One at a time, candidates from 9 crystals of space group Pmm2 are calculated with r2SCAN in VASP 6.6.1 until one shows a minimum optical phonon frequency of 38.6 cm⁻¹, within 6.0 cm⁻¹. From earlier calculations, the mean nearest-neighbour distances of the candidates are as follows.

```
candidate,mean nearest-neighbour distance (Å)
Ga4BiAs3,2.493
GeSnTeSe,2.822
Al3BN4,1.740
AlGa2InSb4,2.686
BaHf2PbO6,2.188
InBAsP,2.214
Si2GeSn,2.456
ScAl3N4,1.918
AlInBiP,2.558
```

Previous results for crystals of space group Pmm2 show mean nearest-neighbour distance and minimum optical phonon frequency mostly moving in opposite directions, those with a larger mean nearest-neighbour distance having a lower minimum optical phonon frequency. This guides the selection. For AlInBiP, the first candidate, the calculated minimum optical phonon frequency is 55.3 cm⁻¹. This is too high, so a crystal with a larger mean nearest-neighbour distance comes next: AlGa2InSb4, with a mean nearest-neighbour distance of 2.686 Å. It gives 35.4 cm⁻¹. With this result the search is complete after two runs, and this crystal is the one sought.